Tuning the minimum optical phonon frequency of Ru4Si3Ge (R3) by biaxial strain in the (0001) plane

To find the biaxial strain in the (0001) plane that brings the minimum optical phonon frequency of Ru4Si3Ge (R3) to 146.1 cm⁻¹ (within 0.5 cm⁻¹), a series of PBEsol calculations was run in the unnamed code. Only the following settings can be checked: -2, -1, 0, +1 and +2 %.

A first calculation at +2 % returns 142.8 cm⁻¹. The first run used the setting at one end of the range, and its value came out too low. Only settings on one side remain, so 0 % is next. It gives 149.1 cm⁻¹. A straight line through the last two runs reaches the target at about +1.0 %. The nearest available setting is +1 %, which gives 146.1 cm⁻¹. That is within tolerance of the target, so the search stops here.